Search for a prescribed Young's modulus among crystals that contain boron

This search identifies, among 12 crystals that contain boron, a crystal whose Young's modulus equals 98 GPa within 10 GPa, calculating one candidate at a time (PET-OMAD-S, UPET 0.3.1).

Previously calculated volumes per atom of the candidates are given below.

| candidate | volume per atom (Å³) |
|---|---|
| Mn2B (I4/mcm) | 8.495 |
| BNO4 (I-4) | 8.083 |
| HfTa3B8 (P6/mmm) | 9.175 |
| V3B3N8 (P-6) | 9.530 |
| Ni2B (I4/mcm) | 8.489 |
| GaBO3 (R-3c) | 8.613 |
| CuBTe2 (I-42d) | 21.303 |
| Ta4B3 (R3m) | 13.073 |
| ZrB (rock salt) | 14.395 |
| HfTi2B6 (R-3m) | 8.896 |
| B3PN2 (I-4m2) | 7.570 |
| LiCuB2C2 (Imm2) | 8.107 |

The choice is guided by earlier results for crystals that contain boron: those with a larger volume per atom mostly have a lower Young's modulus.

1. The first candidate, Ta4B3, gives 195 GPa.
2. To lower the result, the next candidate has a larger volume per atom: ZrB at 14.395 Å³, yielding 203 GPa.
3. Contrary to the rule of thumb, ZrB moved the result away from the target. The volume per atom alone does not decide, and the search goes on. Since the value lies above the target, we turn to CuBTe2, whose volume per atom is larger at 21.303 Å³. It gives 104 GPa.

This crystal is the one sought, and the search ends.